The maximum zone-centre phonon frequency without LO shift is calculated with PBEsol in the unnamed plane-wave code for one candidate at a time, until one of 11 crystals of space group I-4m2 that contain selenium gives 195 cm⁻¹ within 10 cm⁻¹. The volume per atom of each candidate is known from earlier calculations and is listed below.

```
candidate,volume per atom (Å³)
Zn3Hg2SeS4,22.07
Mg2Zn2HgSe5,25.07
Al2CuPSe2,20.99
Mg3Te2Se,30.79
Mg2Zn3SeS4,21.10
Zn3Be2SeS4,17.68
ZnCd4Te4Se,31.62
In2CuSbSe2,27.38
In2CuBiSe2,28.26
Cd5TeSe2S2,27.79
In2AuBiSe2,30.47
```

Earlier results for crystals of space group I-4m2 that contain selenium show that those with a larger volume per atom mostly have a lower maximum zone-centre phonon frequency without LO shift. This is used to guide the choice of candidates.

The search starts with In2AuBiSe2, for which 183 cm⁻¹ is obtained. The result is too low. In2CuBiSe2, whose volume per atom is smaller at 28.26 Å³, follows and gives 192 cm⁻¹. This crystal is therefore the one that was sought, and the search ends.